Using the pressure to reach a target volume per atom for ZnTe (P6_422)

The task: find the pressure at which ZnTe (P6_422) has a volume per atom of 25.10 Å³, give or take 0.10 Å³. Calculations with PBEsol, run in VASP 6.6.1, will answer it. Before you choose, check which settings are available. The calculations exist only for 0, 2, 4, 6 and 8 GPa.

As a first run, we take 6 GPa. This gives 23.04 Å³. So far the value is too low. Since pressure lowers the volume per atom, the next setting should lie on the side this points to, so we try 4 GPa. It gives 23.64 Å³. A straight line through the last two runs reaches the target at about -0.9 GPa. The nearest available setting is 0 GPa, which gives 25.15 Å³. Since this lies within the tolerance, no further runs are needed.